The task is to pick, from 16 crystals of three elements, one with a Debye temperature of 472.5 K, allowing 20.0 K either way. The Debye temperature of each candidate is calculated with PET-OMat-S in UPET, one at a time. The table below lists the volume per atom for each candidate, taken from earlier calculations.

```json
[
  {"candidate": "CoPd3Si4", "structure": "Pm", "volume per atom (Å³)": 14.2},
  {"candidate": "Mn3Fe3Ge2", "structure": "Pmmn", "volume per atom (Å³)": 11.6},
  {"candidate": "Li6SeS2", "structure": "I4/mmm", "volume per atom (Å³)": 16.3},
  {"candidate": "Li2SeS", "structure": "P6_3mc", "volume per atom (Å³)": 17.9},
  {"candidate": "K4CuAs2", "structure": "R-3m", "volume per atom (Å³)": 36.3},
  {"candidate": "HfTaSi", "structure": "Pnma", "volume per atom (Å³)": 17.7},
  {"candidate": "TiCuRu2", "structure": "P4/mmm", "volume per atom (Å³)": 13.7},
  {"candidate": "GdMgFe4", "structure": "F-43m", "volume per atom (Å³)": 15.0},
  {"candidate": "ZrVC2", "structure": "P4/mmm", "volume per atom (Å³)": 11.1},
  {"candidate": "HfTiN2", "structure": "C2/m", "volume per atom (Å³)": 10.8},
  {"candidate": "B6PN5", "structure": "R3", "volume per atom (Å³)": 6.9},
  {"candidate": "Si5PbN8", "structure": "Pm", "volume per atom (Å³)": 11.6},
  {"candidate": "Ta2OsW", "structure": "Heusler", "volume per atom (Å³)": 16.6},
  {"candidate": "CoCuSn2", "structure": "P-3m1", "volume per atom (Å³)": 18.1},
  {"candidate": "Si5Ge6Sn", "structure": "Cm", "volume per atom (Å³)": 23.1},
  {"candidate": "AlGa5N6", "structure": "Cm", "volume per atom (Å³)": 11.6}
]
```

Among crystals of three elements, earlier results show that the Debye temperature is mostly lower when the volume per atom is larger. This guided which candidate we tried.

Our first choice is HfTiN2, with a calculated Debye temperature of 572.6 K.

That lies above the target, so we move to Mn3Fe3Ge2, which has a larger volume per atom of 11.6 Å³. The calculation gives 470.9 K.

With this result the crystal meets the requirement, and the search stops.